### The biaxial strain in the (0001) plane at which Si2Ge2SnC (P3m1) reaches a given in-plane stress

To find the biaxial strain in the (0001) plane at which Si2Ge2SnC (P3m1) has an in-plane stress of 4.43 GPa (within 0.50 GPa), calculations were run with r2SCAN+SOC using the unnamed code. Within this data set, results can only be looked up at -2, -1, +1 and +2 %.

At −2 %, the first calculation gives −4.95 GPa. So far the value is too low. It is known that more stretching needs more tensile stress. This points to +1 % as the next setting, and the run there gives 2.18 GPa. Drawing a straight line through the last two results puts the target near +1.9 %. The closest setting that can be used is +2 %, and it gives 4.18 GPa. That lies close enough to the target of 4.43 GPa, so no further runs are needed.